**Density of crystals of space group P4/mbm that contain oxygen: search for a target value**

This section searches 8 crystals of space group P4/mbm that contain oxygen for a density of 5.440 g/cm³, within 0.070 g/cm³. Calculations are done individually with Quantum ESPRESSO 7.5, using PBEsol. Known values of the mean atomic mass for all candidates are given in the following table.

| candidate | mean atomic mass (u) |
|---|---|
| SrTiO3 | 37 |
| Sr2RuSnO6 | 49 |
| Sr2TiSnO6 | 44 |
| SrHfO3 | 63 |
| Sr2ZrHfO6 | 54 |
| NaTaO3 | 50 |
| Sr2NiWO6 | 51 |
| Sr2MgWO6 | 48 |

Among crystals of space group P4/mbm that contain oxygen, a higher mean atomic mass has mostly been found together with a higher density in earlier results. This trend is used to select candidates. For Sr2ZrHfO6, the first candidate, the calculated density is 6.643 g/cm³. Too high. Moving to a lower mean atomic mass, the next run is Sr2MgWO6 (mean atomic mass 48 u), with a result of 6.355 g/cm³. Above target. Next is SrTiO3, with a lower mean atomic mass (37 u). Result: 5.164 g/cm³. Too low. Moving to a higher mean atomic mass, the next run is Sr2TiSnO6 (mean atomic mass 44 u), with a result of 5.831 g/cm³. The four runs completed do not yield the wanted crystal. Taken together with the search rule, they bound its mean atomic mass between 37 u and 44 u. None of the candidates not yet computed has a mean atomic mass in that interval, so the search stops here. The closest result was SrTiO3's, at 5.164 g/cm³.